Dependence of the density of Si2GeO6 (C2) on the biaxial strain in the (001) plane and choice of a working point

At which biaxial strain in the (001) plane does the density of Si2GeO6 (C2) reach 3.281 g/cm³, within 0.010 g/cm³? This is answered by calculations with rigid-ion Morse in LAMMPS. We can perform runs at -4.5, -3, -1.5 and 0 %, but at no other settings.

A first calculation at 0 % returns 3.020 g/cm³.

Because stretching a crystal usually lowers its density, a result that is too low tells us which side to search next. The protocol takes -3 % and obtains 3.189 g/cm³.

Assuming a straight-line dependence through the last two runs, the target would be met at about -4.6 %. At -4.5 %, the nearest available setting, the result is 3.276 g/cm³.

This value satisfies the tolerance, so the protocol stops at this point.

The following table gathers the runs described so far, listed in the sequence in which they were performed.

| strain (%) | density (g/cm³) |
|---|---|
| 0 | 3.020 |
| -3 | 3.189 |
| -4.5 | 3.276 |